## Screening crystals of space group Fmmm by density

Which of 9 crystals of space group Fmmm has a density of 9.749 g/cm³, within 0.300 g/cm³? Candidates are calculated one by one with PBE in the unnamed code.

The table lists the known mean atomic mass of each candidate.

```
candidate  mean atomic mass (u)
Zr2C                       64.8
Mo                         96.0
Mg                         24.3
Ti4Ta                      74.5
V                          50.9
Co                         58.9
HfSi2N2                    52.5
BaMg2B2                    41.5
Li                          6.9
```

The choice follows a trend seen before in crystals of space group Fmmm. A higher mean atomic mass there mostly means a higher density. The first crystal calculated is Zr2C, with a density of 6.280 g/cm³. This lies below the target. A crystal with a higher mean atomic mass is tried next: Mo, at 96.0 u. The result is 9.665 g/cm³. This crystal meets the target within tolerance. The search stops here.